**Reaching a target maximum zone-centre phonon frequency without LO shift for Nb2CN (P-3m1) by varying the biaxial strain in the (0001) plane**

This section asks which biaxial strain in the (0001) plane gives Nb2CN (P-3m1) a maximum zone-centre phonon frequency without LO shift of 694.8 cm⁻¹, within 1.0 cm⁻¹. Each run is a PET-OMat-S calculation in UPET. The choice is restricted to the settings -1, 0, +1 and +2 %, since runs are possible at these values only.

A first calculation at 0 % yields 689.5 cm⁻¹. That falls short of the target, but with one point we cannot say which way to move. A run at +2 % gives 672.4 cm⁻¹. A linear estimate from the last two results puts the target near −0.6 %. We therefore run at −1 %, the closest available setting, and obtain 694.4 cm⁻¹. That is within the tolerance, so the search stops here.